Matching a wanted band gap within crystals that contain zinc

The question here is which of 10 crystals that contain zinc has a band gap of 1.251 eV, within 0.080 eV. We calculate the band gap for one candidate at a time, using WC in GPAW 26.7.0. All structures used here were first relaxed with r2SCAN.

Each candidate's mean atomic mass is already available and is shown in the table.

```
candidate      structure  mean atomic mass (u)
Mg3ZnS4           P4/mmm                    33
SrZn2Sb2           P-3m1                    92
ZnCd2Hg3Te3S3         Cm                   114
Mg3Zn3Al4N8           C2                    27
ZnSnPbSe4            I-4                   101
Zn3SeS2               Cm                    57
HfZnO3               R-3                    58
MgSc4ZnSe8         F-43m                    64
ZnCdTeSe             R3m                    96
Zn3CdTeSeS2           Cm                    72
```

In crystals that contain zinc, as earlier results show, the band gap mostly decreases as the mean atomic mass becomes higher. This served as our guide in the search. We start with MgSc4ZnSe8, which gives 0.393 eV. The result is below the target. We therefore pick Mg3ZnS4, whose mean atomic mass is lower at 33 u, and obtain 0.975 eV. Since the value is too low, the next choice is Mg3Zn3Al4N8, with a lower mean atomic mass of 27 u. Its result is 1.884 eV. The search is stopped at this point. Taken together, the results and the search rule place the mean atomic mass of the wanted crystal between 27 u and 33 u, with 1.251 eV as the aim. No untried candidate has a mean atomic mass inside that interval. The nearest value we obtained was 0.975 eV, for Mg3ZnS4.